### Search among crystals that contain indium for a specified value of the minimum optical phonon frequency

The task is to identify which of 11 crystals that contain indium has a minimum optical phonon frequency of 39 cm⁻¹ within 1 cm⁻¹. Candidates are calculated one after another with PET-MAD-S 1.6, using UPET. The bulk modulus of each candidate, known from earlier calculations, is listed in the following table.

\begin{tabular}{lrr}
\hline
candidate & structure & bulk modulus (GPa) \\
\hline
AlIn2SbAs2 & Imm2 & 54 \\
GaIn3Te4 & Cmmm & 38 \\
Sc5InN6 & Cmmm & 191 \\
Ga2InSb2As & I-4m2 & 50 \\
VInPb2O6 & Amm2 & 76 \\
CaZrIn10Rh2 & Pmmm & 68 \\
GaIn2Sb3 & P3m1 & 44 \\
GaIn4Sb3N2 & Imm2 & 66 \\
In2Au2SeS3 & C2 & 23 \\
GaInAsP & P3m1 & 64 \\
AlGaIn4Sb6 & Cm & 45 \\
\hline
\end{tabular}

For crystals that contain indium, a higher bulk modulus has been found in earlier results to go mostly with a higher minimum optical phonon frequency, and the selection was guided accordingly.

The first candidate is Sc5InN6, for which a minimum optical phonon frequency of 157 cm⁻¹ is obtained.

This result is too high, so a crystal with a lower bulk modulus is taken next: GaIn3Te4, with a bulk modulus of 38 GPa. It gives 34 cm⁻¹.

From a linear estimate, a bulk modulus of about 44 GPa is expected to give the target. The calculation is therefore performed for GaIn2Sb3 (44 GPa), the closest remaining candidate, giving 36 cm⁻¹.

This result is too low, so a crystal with a higher bulk modulus is taken next: Ga2InSb2As, with a bulk modulus of 50 GPa. It gives 47 cm⁻¹.

A crystal with a lower bulk modulus is required because the result lies above the target. AlGaIn4Sb6, with a bulk modulus of 45 GPa, is calculated next and gives 38 cm⁻¹.

As this value lies within the tolerance of the target, the search among the crystals was concluded with this candidate.